In this part I wanted to find out at which thickness of a film with (100) faces the surface energy of WO2 (rutile) reaches 1.50 J/m², within 0.01 J/m². To answer this I ran calculations with PBE in Quantum ESPRESSO. The settings available to me were 5, 7.5, 10 and 12.5 Å, and no others.

The first calculation was at 7.5 Å, and the result was 1.55 J/m².
Since the result was too high and a single run did not show the direction, I ran a second calculation at 12.5 Å, which gave 1.46 J/m².
One of the runs at 7.5 Å and 12.5 Å was above the target and the other below, so I chose 10 Å between them and got 1.49 J/m².
The result is within the tolerance, which ended the search after three runs.